A volume per atom of 27.89 Å³, within 0.10 Å³, was sought for SrHfBi6 (P4/mmm) by varying the share of Bi replaced by Sb. All runs were performed with LDA in SIESTA. Calculations can be performed only at the following settings: 0, 33.3, 66.7, 83.3 and 100 %.

A first run was made at 83.3 % and gave 26.49 Å³.

As the value was too low and the direction of change was not yet known, a second run was made at 100 %. It gave 25.98 Å³.

By a linear estimate, the target is reached at about 37 %. The run at the nearest setting, 33.3 %, yielded 27.92 Å³.

This result is within the tolerance, so the search was concluded.